# SiC (zinc blende): finding the biaxial strain in the (111) plane that gives a chosen density

For SiC (zinc blende), the density depends on the biaxial strain in the (111) plane. Runs with CHGNet 0.3.0 in the chgnet package are used to find where it equals 3.11 g/cm³, within 0.01 g/cm³. Calculations can be run only at the settings -2, -1, 0, +1 and +2 %.

At 0 %, the calculation yields 3.17 g/cm³. The current value is too high. Since stretching a crystal usually lowers its density, the setting should move accordingly. The next run uses +1 %. Its value is 3.14 g/cm³.

By a linear estimate, the target lies at about +2.0 %. The closest setting we can use is +2 %, which gives 3.10 g/cm³. This value is close enough to the target of 3.11 g/cm³. No further run is needed.